### Screening single layers for a target minimum direct gap

The task is to identify, among 13 single layers, one with a minimum direct gap of 1.02 eV within 0.10 eV. Calculations with r2SCAN+rVV10 in the unnamed code are carried out for one candidate at a time. The mean nearest-neighbour distance of each candidate is known from earlier calculations and is listed below.

| candidate | mean nearest-neighbour distance (Å) |
|---|---|
| PbSeO3 | 1.819 |
| MoSe2 | 2.526 |
| SrSnO2 | 2.184 |
| MoS2 | 2.403 |
| V2MoO8 | 1.708 |
| InTe | 2.811 |
| MoTe2 | 2.719 |
| MgTiO3 | 1.908 |
| Bi4Sb2Te8S | 3.019 |
| SnBiSbTe4 | 3.071 |
| ZnMoO4 | 1.829 |
| Mo2Te3S | 2.562 |
| GaInSe2 | 2.509 |

Earlier results for single layers show that those with a larger mean nearest-neighbour distance mostly have a smaller minimum direct gap, and this guides the choice of candidates.

The first candidate is GaInSe2, whose minimum direct gap comes out as 2.48 eV. The last result is too high, so a crystal with a larger mean nearest-neighbour distance was taken next: Bi4Sb2Te8S, with a mean nearest-neighbour distance of 3.019 Å. It gave 1.26 eV. Since the value exceeds the target, the next candidate was chosen with a larger mean nearest-neighbour distance. This is SnBiSbTe4, at 3.071 Å, and the result was 0.90 eV. The search is complete, and it has not produced a match. Taking the results to date and the guiding rule into account, the mean nearest-neighbour distance of the wanted crystal should be between 3.019 Å and 3.071 Å. The untried candidates do not include any with a value in that interval. The closest result obtained was 0.90 eV, for SnBiSbTe4.